# Locating a crystal with a set longitudinal speed of sound among crystals that contain potassium

Which of 14 crystals that contain potassium has a longitudinal speed of sound of 3.32 km/s, within 0.10 km/s? The longitudinal speed of sound is calculated with PET-OMAD-S in UPET, one candidate at a time. Values of the volume per atom, taken from earlier calculations, are listed for all candidates.

```
candidate   structure  volume per atom (Å³)
KSnSb          P6_3mc                  35.6
KSbO3             R-3                  15.5
CsK3Br4         Pm-3m                  38.8
Cs3KCl4         Pm-3m                  39.0
CsK2La3S6        C2/m                  29.4
K3AgBr4         Pm-3m                  31.3
K2HF           P4/mmm                  19.9
K2AlInTe4       I-42m                  32.2
CsK3Pd2Cl8       Fmmm                  30.5
K2BrCl         P4/mmm                  32.9
K2TaVO6         Fm-3m                  11.7
KLiTe        P6_3/mmc                  30.2
K2MgZnF6        Fm-3m                  13.0
K2Na3Cl5       I4/mmm                  25.7
```

For crystals that contain potassium, earlier results link a larger volume per atom to a lower longitudinal speed of sound in most cases. The choice follows this rule.

The first candidate is K2Na3Cl5, with a longitudinal speed of sound of 4.17 km/s.

Too high. Next is a crystal with a larger volume per atom: K3AgBr4, at 31.3 Å³. It gives 2.80 km/s.

Following a linear estimate, the target should lie at a volume per atom of about 29.2 Å³. No remaining crystal is closer to this than CsK2La3S6, at 29.4 Å³. Its result is 4.06 km/s.

Drawing a straight line through the two most recent results points to a volume per atom of roughly 30.5 Å³. Among the candidates left, CsK3Pd2Cl8 lies closest, at 30.5 Å³, and its calculation returned 2.79 km/s.

The result lies below the target, so KLiTe is tried next, as its volume per atom is smaller (30.2 Å³). It gives 3.26 km/s.

This is within the tolerance, and the search stops at this crystal after five runs.